# A target maximum zone-centre phonon frequency without LO shift among crystals of the CsCl type

The aim is to find, among 12 crystals of the CsCl type, a crystal whose maximum zone-centre phonon frequency without LO shift is 118 cm⁻¹ within 3 cm⁻¹. Each candidate is calculated in turn with PBEsol in VASP. From earlier calculations, the bulk modulus of every candidate is already known.

```
candidate  bulk modulus (GPa)
KBr                        18
GdCu                       73
LuRu                      141
HfCo                      166
LuCd                       70
WMo                       303
LuPd                      113
ZrRh                      182
SrTl                       30
YAu                        96
MnW                       290
YCu                        78
```

Among crystals of the CsCl type, a higher bulk modulus mostly goes with a higher maximum zone-centre phonon frequency without LO shift, according to earlier results. The choice of candidate follows this.

1. SrTl comes first. Its maximum zone-centre phonon frequency without LO shift is 92 cm⁻¹.
2. That is too low, so a crystal with a higher bulk modulus comes next: YAu, with 96 GPa. It gives 105 cm⁻¹.
3. By a straight line through the last two results, the target lies at a bulk modulus of roughly 162 GPa. Next is HfCo (166 GPa), with a result of 172 cm⁻¹.
4. Linear estimate from the last two results: a bulk modulus of about 110 GPa. The closest remaining candidate is LuPd, at 113 GPa, giving 116 cm⁻¹.

This crystal is the one that was looked for, so the search ends here.